The question is which strain along [001] under uniaxial stress brings the density of NbReB (Fmmm) to 12.85 g/cm³, within 0.01 g/cm³. Calculations with PBE in Quantum ESPRESSO answer it. Runs are possible only at -1.5, 0, +1.5 and +3 %.

The first run, at 0 %, gives 12.77 g/cm³. So far the result is too low. Since stretching a crystal usually lowers its density, the next setting is -1.5 %. It gave 12.85 g/cm³. The value falls inside the tolerance. The search took two runs in all.